I sought, among 12 sheets that contain selenium, a crystal with an effective hole mass of 0.28 mₑ within 0.07 mₑ. The effective hole mass was computed with rev-vdW-DF2 in VASP, one candidate at a time. The table below gives the minimum direct gap for each candidate, as obtained in earlier calculations.

<table>
<tr><th>candidate</th><th>form</th><th>minimum direct gap (eV)</th></tr>
<tr><td>PtMoSnSe6</td><td>single layer</td><td>0.48</td></tr>
<tr><td>WMoTeSe3</td><td>single layer</td><td>1.32</td></tr>
<tr><td>Pb2TeSe</td><td>single layer</td><td>0.94</td></tr>
<tr><td>ZrHfSe4</td><td>single layer</td><td>0.47</td></tr>
<tr><td>PdSeO3</td><td>2 layers</td><td>1.25</td></tr>
<tr><td>PtSnSe4</td><td>3 layers</td><td>0.57</td></tr>
<tr><td>Sn2SeS</td><td>3 layers</td><td>0.98</td></tr>
<tr><td>HfSeS</td><td>2 layers</td><td>0.63</td></tr>
<tr><td>SnSe2</td><td>2 layers</td><td>0.85</td></tr>
<tr><td>W4Se7S</td><td>2 layers</td><td>1.36</td></tr>
<tr><td>Ge2Sn2TeSe3</td><td>single layer</td><td>0.73</td></tr>
<tr><td>Ga2SeS</td><td>4 layers</td><td>1.05</td></tr>
</table>

Earlier results for sheets that contain selenium show that those with a larger minimum direct gap mostly have a larger effective hole mass. I use this to guide the choice of the next candidate.

A first calculation, for PdSeO3, gives 1.83 mₑ. The result is above the target. Moving to a smaller minimum direct gap, I took SnSe2, at 0.85 eV, which gives 0.33 mₑ. That matches the target of 0.28 mₑ, and the search among the crystals is complete.